At which biaxial strain in the (0001) plane does the density of Ga3InTe2Se2 (P3m1) reach 5.57 g/cm³, within 0.01 g/cm³? I answer this question with PBE+D3(BJ) calculations in GPAW. For this question, I am limited to -2.4, -1.6, -0.8 and 0 %.

I begin at 0 %, which gives 5.38 g/cm³. My result is too low at this point. Since stretching a crystal usually lowers its density, the next setting should be -0.8 %. It gives 5.44 g/cm³.

The linear estimate from the last two runs puts the target at about -2.53 %. The nearest setting I can use is -2.4 %, and there I get 5.57 g/cm³. That meets the tolerance, and the search is complete.